Question: at which biaxial strain in the (001) plane does the minimum direct gap of Y2TeO2 (I4/mmm) reach 3.392 eV, within 0.003 eV? Answered by calculations with G0W0@PBE in VASP. All structures were first relaxed with PBEsol. The admissible settings are -1, 0, +1 and +2 %, and no others.

The first run is at 0 % and gives 3.386 eV. The result falls short of the target. To find the direction, a second run is made at +1 %, giving 3.311 eV. Wrong direction. Next run on the other side, at -1 %: 3.393 eV. This is within the tolerance, and the search ends. Interpolating between the runs gives about -0.86 % for exactly 3.392 eV.

Each run described above appears below, listed in the order it was made.

```
strain (%)	minimum direct gap (eV)
0	3.386
1	3.311
-1	3.393
```